This section finds the pressure at which the mean nearest-neighbour distance of AlRh (CsCl type) comes to 2.5674 Å, within 0.0030 Å, using calculations with r2SCAN in GPAW. Calculations are available only at 0, 5, 10 and 15 GPa.

The calculation at 0 GPa, the first in the series, gives 2.5887 Å.

So far the value is too high. It is known that pressure usually brings the atoms closer together, and this points to 10 GPa as the next setting. The calculation there gives 2.5518 Å.

By a linear estimate from the last two runs, the target lies at about 5.8 GPa. The closest setting that can be used is 5 GPa, and it gives 2.5693 Å.

The target is reached within the tolerance, and the search finishes here.

The following table gives every run mentioned above, listed in the order they were made.

<table>
<tr><th>pressure (GPa)</th><th>mean nearest-neighbour distance (Å)</th></tr>
<tr><td>0</td><td>2.5887</td></tr>
<tr><td>10</td><td>2.5518</td></tr>
<tr><td>5</td><td>2.5693</td></tr>
</table>